We want to know the biaxial strain in the (001) plane for which the volume per atom of In2Ni3Sb2 (C2/m) comes to 17.845 Å³ within 0.040 Å³. Calculations with PBEsol, carried out in CP2K, will tell us. Keep in mind that runs are available only at -1.5, 0, +1.5 and +3 %, so the answer has to be one of these values.

As a starting point we take 0 %, and the result is 18.132 Å³.

Our current result is too high, and we know that stretching a crystal usually gives it more volume. This tells us which side of the range to search, and the next run, with -1.5 %, gives 17.842 Å³.

This meets the target of 17.845 Å³ within the tolerance, and the search is complete.

For an exact value of 17.845 Å³, interpolation between the runs gives a setting of about -1.48 %.